Here the question was which of 8 crystals of space group P-6m2 that contain bromine reaches an elastic constant C12 of 61.9 GPa, to within 2.0 GPa. The candidates were done one after another with PBE in GPAW. Here is the formation energy of each candidate, taken from earlier calculations:

| candidate | formation energy (eV/atom) |
|---|---|
| Cs3Br2Cl | -1.90 |
| Cs2Cd2Br3Cl3 | -1.46 |
| Ti2BrN | -0.79 |
| Cs3HBr2 | -1.26 |
| Cs3IBr2 | -1.79 |
| Ti2PBr | -0.86 |
| Na3BrCl2 | -1.74 |
| Tl3Br2Cl | -0.95 |

Earlier results for crystals of space group P-6m2 that contain bromine show that those with a higher formation energy mostly have a higher elastic constant C12. That gives a sensible way to choose which candidate to try.

For the first run I took Tl3Br2Cl, and the result is 13.1 GPa. Too low, so the next choice is a crystal whose formation energy is higher. That is Ti2BrN, at -0.79 eV/atom, and it comes out at 65.7 GPa. The last two results, joined by a straight line, reach the target at a formation energy near -0.80 eV/atom. Ti2PBr is the nearest remaining candidate, at -0.86 eV/atom, and comes out at 62.3 GPa. That is close enough to 61.9 GPa, so the search stops with this crystal.